This brief searches 13 crystals with the half-Heusler structure for one whose minimum optical phonon frequency is 256 cm⁻¹, to within 6 cm⁻¹. Each candidate is calculated in turn with PET-OMat-S+D3(BJ), using UPET.

The candidates and their known values of the mean atomic mass are given below.

```
candidate,mean atomic mass (u)
ZrNiSn,90
HfNiSi,88
HfPtGe,149
NbRuP,75
LuNiP,88
VCoSi,46
NbRuBi,134
LiAlC,15
ZrPtSi,105
LiTlC,74
LiMgP,21
ZrPtGe,120
HfNiSn,119
```

The choice here is guided by earlier results for crystals with the half-Heusler structure: a higher mean atomic mass mostly comes with a lower minimum optical phonon frequency. The search begins with NbRuBi. Its minimum optical phonon frequency is 163 cm⁻¹. This is too low, so a crystal with a lower mean atomic mass is tried next: ZrNiSn, whose mean atomic mass is 90 u. It gives 203 cm⁻¹. Next comes LiMgP, whose mean atomic mass of 21 u is closest to the linear estimate of 32 u. Its result is 322 cm⁻¹. A linear estimate based on the last two results points to a mean atomic mass of about 59 u, and VCoSi, the nearest remaining candidate at 46 u, yields 314 cm⁻¹. The result lies above the target. The next candidate therefore has a higher mean atomic mass: LiTlC, at 74 u, which gives 328 cm⁻¹. The result for LiTlC moved away from the target, against the rule of thumb, so the mean atomic mass does not account for everything. The search goes on. To bring the value down, the search moves to a higher mean atomic mass. With 88 u, HfNiSi is chosen, and it gives 252 cm⁻¹. This crystal meets the target within the tolerance, which ends the search after six runs.